The aim is to find the pressure at which BaTi3O6 (P4/mmm) has a volume per atom of 11.831 Å³, within 0.040 Å³. The runs use PET-OMat-S in UPET 0.3.1. Calculations are available only at 0, 3, 6 and 12 GPa.

The search starts at 0 GPa. This gives 12.221 Å³.

The result so far was too high. Since pressure lowers the volume per atom, the next run used 6 GPa. It gave 11.838 Å³.

This is close enough to the target. The search took two runs in all.